Dependence of the formation energy of Pt2SiGe (Pmc2_1) on share of Pt replaced by Pd

At which share of Pt replaced by Pd does the formation energy of Pt2SiGe (Pmc2_1) come to -0.513 eV/atom, within 0.004 eV/atom? We answer this with PBE calculations in CP2K. Calculations are available only at 0, 25, 50, 75 and 100 %.

Starting at 75 %, we obtain -0.486 eV/atom.

The result lies above the target. To establish the direction, a second run at 25 % is needed, and it gives -0.513 eV/atom.

This result lies within the tolerance, which ends the search after two runs.